## Search for the biaxial strain in the (100) plane that sets the volume per atom of TaP (I4_1md)

We determine, with SCAN calculations in VASP 6.6.1, the biaxial strain in the (100) plane that brings the volume per atom of TaP (I4_1md) to 14.961 Å³ within 0.050 Å³. Calculations are available only at -3, -1.5, 0, +1.5 and +3 %.

The first run, at 0 %, gives 15.504 Å³.
So far the value is too high. The next setting, -3 %, is chosen on the side indicated by the fact that stretching a crystal usually gives it more volume, and it gives 14.979 Å³.
The result lies within the tolerance, so the search stops here.